# A search among crystals that contain mercury for a chosen volume per atom

Goal: a volume per atom of 29.427 Å³, to within 0.400 Å³. The candidates are 13 crystals that contain mercury. LDA calculations in CP2K 2026.2 are run for one at a time.

The mean atomic mass of each candidate is already known:

```
candidate	structure	mean atomic mass (u)
Ag2HgSnSe4	I-42m	106.37
CaCdHg6S8	P-42m	100.78
HgTe	P6_3/mmc	164.09
HgSb	Pbca	161.18
Cd3HgTe2Se2	P3m1	118.87
Cs2HgO2	I4/mmm	99.68
Mg2ZnCd2HgO6	Cm	52.95
Hg2BiBr	R3m	172.52
ZnHg3SeS3	Pm	105.29
Hg5Te2Se2S	Imm2	144.82
Cd2Hg8TeSeS8	Pm	114.63
Hg4Se3S	Cm	133.92
ZnHgTeS	Pmm2	106.41
```

The choice is guided by earlier results. In crystals that contain mercury, a higher mean atomic mass mostly comes with a larger volume per atom. First up: Hg2BiBr, with a volume per atom of 35.222 Å³. The value is above the target. Next is Hg4Se3S, with a lower mean atomic mass of 133.92 u. It gives 27.271 Å³. A straight line through the last two results puts the target at a mean atomic mass of about 144.39 u. Of those left, Hg5Te2Se2S comes nearest, at 144.82 u. It gives 29.646 Å³. This is within the tolerance. It is the crystal we were looking for.